Using PBEsol in GPAW 26.7.0, we look for the biaxial strain in its plane that gives Mo2SeS3 (single layer) a minimum direct gap of 1.69 eV, within 0.01 eV. We are restricted to the settings -1, -0.5, 0, +0.5 and +1 %, since these are the only ones for which calculations can be run.

The search starts at 0 %, where the calculation gives 1.71 eV.

This is too high, and a single run does not tell us in which direction to move, so a second run is made at −1 %. It gives 1.75 eV.

A straight line through the last two points meets the target at about +0.50 %. The nearest available setting, +0.5 %, yields 1.66 eV.

Neither 0 % nor +0.5 % gives a result within the tolerance, although the target of 1.69 eV lies between them and they are neighbours among the available settings. Of the two, 0 % is closer, at 1.71 eV. Drawing a straight line between the two results, one reaches the target at about +0.20 %.